We look for a crystal with a net spin moment per atom of 0.845 μB, allowing 0.020 μB, among 11 crystals that contain erbium. One candidate at a time is calculated with PBE in the unnamed code. Previous calculations provide the mean nearest-neighbour distance of each candidate. They are listed in the table below.

```
candidate    structure  mean nearest-neighbour distance (Å)
RbErO2            R-3m                                2.470
DyEr           WC type                                3.615
ErAl2      cubic Laves                                2.946
ErAgSO           I-4m2                                2.478
ErCuAs2         P4/nmm                                2.686
ErY            WC type                                3.579
ErGa5Co         P4/mmm                                2.620
ErNbInC         P6_3mc                                2.482
ErVO4         I4_1/amd                                1.818
ErTlTeSe           R3m                                3.067
LaErO3            P3m1                                2.324
```

To choose among the candidates, we use what earlier results for crystals that contain erbium show: a larger mean nearest-neighbour distance mostly comes with a larger net spin moment per atom.

For ErAgSO, the first candidate, the calculated net spin moment per atom is 0.715 μB. The result falls short, and the next choice is ErNbInC, whose mean nearest-neighbour distance of 2.482 Å is larger. It yields 0.675 μB. Contrary to the rule of thumb, ErNbInC takes the value further from the target. Clearly the mean nearest-neighbour distance is not the only factor, and we go on. Since the result lies below the target, we turn to a crystal with a larger mean nearest-neighbour distance. This is ErGa5Co, at 2.620 Å, and it gives 0.355 μB. With ErGa5Co the value moved away from the target. The mean nearest-neighbour distance is a useful guide but not a complete one, so we continue. Since the result lies below the target, we turn to a crystal with a larger mean nearest-neighbour distance. This is ErAl2, at 2.946 Å, and it gives 0.851 μB. This crystal is the one that was looked for, so the search ends here.